### Finding the share of Hf replaced by Zr that gives HfWN2 (P-6) a target volume per atom

This page tracks a search for the share of Hf replaced by Zr that brings the volume per atom of HfWN2 (P-6) to 11.52 Å³ within 0.01 Å³, with each run done in GPAW at the r2SCAN level. Runs are only possible at the following settings: 0, 33.3, 66.7 and 100 %.

The first run, at 33.3 %, gives 11.58 Å³. Since the value is too high and one point alone gives no direction, we try 0 % next, which yields 11.52 Å³. This lies within the tolerance of the target, so the search ends here, after two runs.